For HfSeS (P-3m1), the density is to reach 8.00 g/cm³, within 0.05 g/cm³. The pressure needed for this is found with PET-OMat-S+D3(BJ) calculations in UPET. Runs are available only at 0, 2, 4 and 8 GPa.

The first run, at 4 GPa, gives 7.60 g/cm³. The next run uses 8 GPa and gives 8.03 g/cm³. This choice follows from the last result, which was too low, and from the fact that pressure raises the density.

This meets the target of 8.00 g/cm³ within the tolerance. The search is complete. By interpolation between the runs, 8.00 g/cm³ itself would lie at about 7.72 GPa.